Goal: find, among 10 crystals that contain zinc, a crystal with an effective electron mass of 0.427 mₑ, within 0.010 mₑ. We run PBEsol in FLEUR on one candidate at a time. The atomic positions and cells were relaxed with PBE first.

From earlier calculations we already know the band gap for every candidate. The table lists them.

| candidate | structure | band gap (eV) |
|---|---|---|
| Mg4ZnO5 | I4/m | 3.1 |
| SrMgZnN2 | P2/c | 1.0 |
| ZnF2 | rutile | 3.4 |
| MgZnO2 | R-3m | 2.3 |
| Mg2ZnO3 | P-3m1 | 2.8 |
| MgZnSe2 | P-4m2 | 1.6 |
| KZnF3 | cubic perovskite | 3.6 |
| Zn2CdSe3 | P3m1 | 0.6 |
| MgZnF4 | Cmmm | 4.7 |
| KNaZn2F6 | Fm-3m | 3.4 |

For crystals that contain zinc, a larger band gap has mostly gone with a larger effective electron mass in earlier results, so that's a useful guide here. We begin with Zn2CdSe3 and get an effective electron mass of 0.063 mₑ. This is too low. A crystal with a larger band gap is next. This is KZnF3, with a band gap of 3.6 eV. It gives 0.435 mₑ. That's within the tolerance of the target, so we have found our crystal.